Goal: among 11 crystals of space group R3m, find one whose transverse speed of sound is 3.8 km/s, allowing 0.1 km/s either way. We run PET-OMAD-S in UPET for one candidate at a time. From previous calculations, we already know the volume per atom of every candidate. They are listed below.

\begin{tabular}{lr}
\hline
candidate & volume per atom (Å³) \\
\hline
Si5Ge4Sn & 22.336 \\
Zn7CdTe8 & 28.741 \\
MgPb4Te2Se3 & 28.662 \\
MgZnSe2 & 24.223 \\
Al3In2As5 & 24.946 \\
CdRuBiP & 21.089 \\
Rb2IBrO6 & 18.116 \\
Mo2Si5C7 & 10.957 \\
ZnCdSeS & 23.519 \\
SnPb4TeSe4 & 28.954 \\
Sc3GaInN5 & 11.078 \\
\hline
\end{tabular}

The choice is guided by a trend seen in earlier results for crystals of space group R3m: the ones with a larger volume per atom mostly have a lower transverse speed of sound.

Starting with MgPb4Te2Se3, we get 1.7 km/s. The result is below the target, so we move to a smaller volume per atom and try Rb2IBrO6, at 18.116 Å³. It gives 1.8 km/s. That is too low, so we pick a crystal with a smaller volume per atom next: Mo2Si5C7, whose volume per atom is 10.957 Å³. It gives 4.8 km/s. A straight line through the last two results puts the target at a volume per atom of about 13.343 Å³. Of the candidates left, Sc3GaInN5 comes nearest (11.078 Å³), and it gives 4.1 km/s. The search ends here. From the numbers so far and the rule guiding the search, the crystal we want needs a volume per atom somewhere between 11.078 Å³ and 18.116 Å³. None of the candidates still untested falls in that range, so we are stopping. The best we saw was Sc3GaInN5, with 4.1 km/s.